## Selection of a crystal by effective hole mass from crystals that contain sulfur

Which of 11 crystals that contain sulfur has an effective hole mass of 0.235 mₑ, within 0.020 mₑ? We calculated the effective hole mass with optB88-vdW in SIESTA, one candidate at a time. The following table gives the minimum direct gap of the candidates, taken from earlier calculations.

```
candidate          minimum direct gap (eV)
Mg7Se3S4 (R3m)                       2.768
PtSnS4 (C2/m)                        1.181
ZnS (P6_3mc)                         2.132
LiLu4AlS8 (F-43m)                    1.078
KPH2SO3 (Cm)                         4.652
Zn5SeS4 (I-4m2)                      1.811
GaInS2 (P-6m2)                       0.711
Mg4CdSe2S3 (R3m)                     2.176
HfPtS4 (P2/m)                        0.848
Ga3InSe2S2 (P3m1)                    0.655
Mg6Se5S (R3)                         2.767
```

Earlier results establish a tendency within crystals that contain sulfur: those with a larger minimum direct gap mostly have a larger effective hole mass. The candidates were chosen with this in mind.

The first candidate, ZnS, gives an effective hole mass of 0.398 mₑ. To lower the result, we selected a crystal with a smaller minimum direct gap: Zn5SeS4, at 1.811 eV. Its calculation yields 0.372 mₑ. The value lies above the target. The next candidate, PtSnS4, has a smaller minimum direct gap of 1.181 eV and gives 0.570 mₑ. The outcome for PtSnS4 does not follow the rule of thumb, suggesting that the minimum direct gap accounts for only part of the variation. As the result exceeds the target, we turned to a crystal with a smaller minimum direct gap, namely HfPtS4 (0.848 eV), which yields 0.583 mₑ. The result for HfPtS4 runs counter to the rule of thumb, and the minimum direct gap therefore cannot be the only consideration. Since the result is too high, Ga3InSe2S2, whose minimum direct gap is smaller at 0.655 eV, was calculated next, giving 0.222 mₑ. This crystal thus satisfies the target of 0.235 mₑ within the tolerance and is the one sought.